Calculations with VASP at the optB88-vdW level were used to find the biaxial strain in the (001) plane for which the mean nearest-neighbour distance of BaTiO3 (Amm2) lies within 0.001 Å of 2.072 Å. Only a fixed set of settings could be run, namely -3, -2, -1 and 0 %.

The starting point was 0 %, where the value came out as 2.082 Å.

It is known that stretching a crystal usually moves its atoms apart. Because the current value was too high, this pointed to -1 % as the next setting, and the run there gave 2.080 Å.

Since the value moved toward the target but fell short, I went further, to -2 %, and obtained 2.072 Å.

The result meets the target of 2.072 Å within the tolerance, which ended the search after three runs.